Task: find which of 11 crystals that contain chromium has a maximum atomic spin moment of 2.416 μB, within 0.100 μB. Maximum atomic spin moment calculated one candidate at a time with PBE in the unnamed code. From earlier calculations, mean nearest-neighbour distance is already available for each candidate:

| candidate | structure | mean nearest-neighbour distance (Å) |
|---|---|---|
| Cr2S3 | R-3 | 2.3833 |
| VCrSe4 | Imma | 2.5008 |
| NbCr2RuC2 | P4mm | 1.9802 |
| MnCr2AuO4 | C2/m | 1.9933 |
| MnCrO4 | Cmmm | 1.8950 |
| Eu2MnCrBi4 | Imm2 | 3.0751 |
| MnCrP2 | P-3m1 | 2.3149 |
| CrN | I4/mmm | 2.0583 |
| TaCr5N6 | Cm | 2.0119 |
| LaCrSb3 | Pbcm | 2.9211 |
| CrAs | Pnma | 2.4734 |

Guide for the search: in earlier results for crystals that contain chromium, maximum atomic spin moment mostly rises with mean nearest-neighbour distance, a larger mean nearest-neighbour distance going with a larger maximum atomic spin moment.

The first candidate, MnCrO4, gives 2.206 μB.

This is too low, so the next candidate has a larger mean nearest-neighbour distance: NbCr2RuC2, with 1.9802 Å. It gives 0.419 μB.

Against the heuristic: NbCr2RuC2 is further from the target. Mean nearest-neighbour distance is not all that counts. Continuing. To bring the result up, CrAs is calculated next, with a larger mean nearest-neighbour distance of 2.4734 Å. It gives 2.341 μB.

Result for CrAs: 2.341 μB. Within tolerance. Search ends.